We want to know at what strain along [001] under uniaxial stress the minimum direct gap of AlInP2 (P-4m2) comes to 1.70 eV, give or take 0.01 eV. To find out, we run PBE in Elk. All structures used here were first relaxed with PBEsol. Calculations are limited to this set: 0, +0.8, +1.6 and +2.4 %.

We start at +2.4 % and get 1.66 eV. The first run, at the outermost setting, gave a value that is too low. With that, the search can only move in one direction. Next comes +0.8 %, with a result of 1.73 eV. From the last two runs, a linear estimate puts the target at roughly +1.49 %. We run at +1.6 %, as close as we can get, and obtain 1.70 eV. This value is close enough to the target, and we stop after three runs.